Finding the right biaxial strain in the plane normal to [001] for a chosen band gap in CdIn2Te4 (I-4)

The aim is to find the biaxial strain in the plane normal to [001] that gives CdIn2Te4 (I-4) a band gap of 0.78 eV, within 0.01 eV. This is worked out with a series of calculations using PBEsol in the unnamed plane-wave code. The possible settings are -3, -2.25, -1.5, -0.75 and 0 %. Runs at other values are not an option.

A first calculation at 0 % yields 0.80 eV. The opening run sat at one end of the range of settings, and its value was too high. With only one direction left to explore, we move to -1.5 %, which produces 0.74 eV. Drawing a straight line through the last two results puts the target near -0.50 %. We take -0.75 %, the closest setting on offer, and get 0.78 eV. That is within the tolerance, so the search ends here after three runs.